The task was to determine at which biaxial strain in the (10-10) plane HfNb3N4 (P-6m2) has a mean nearest-neighbour distance of 2.1768 Å to within 0.0010 Å. I answered it with PET-OMAD-S runs in UPET. The available settings are limited to -2.25, -1.5, -0.75 and 0 %, and I have no runs at any other value.

I started at 0 % and obtained 2.1962 Å.

At this point the result is too high. I know that stretching a crystal usually moves its atoms apart, so the next setting to try is −1.5 %. It gave 2.1765 Å.

The result lies within the tolerance of the target, so no further runs are needed.

I estimate by interpolation that exactly 2.1768 Å is reached at about −1.477 %.